### GaP (R-3m): finding the biaxial strain in the (0001) plane for a given density

Search for the biaxial strain in the (0001) plane that brings the density of GaP (R-3m) to 4.27 g/cm³, within 0.01 g/cm³. The values are calculated with LDA in GPAW. The calculations can be done at -1.5, -0.75, 0, +0.75 and +1.5 % and at no other setting.

First run: +1.5 %, giving 4.06 g/cm³.

Because stretching a crystal usually lowers its density and the current value is too low, the next setting to try is +0.75 %. This yields 4.11 g/cm³.

From the last two runs, a straight line puts the target at about -1.65 %. At -1.5 % the value is 4.27 g/cm³.

The tolerance is met. The search stops here.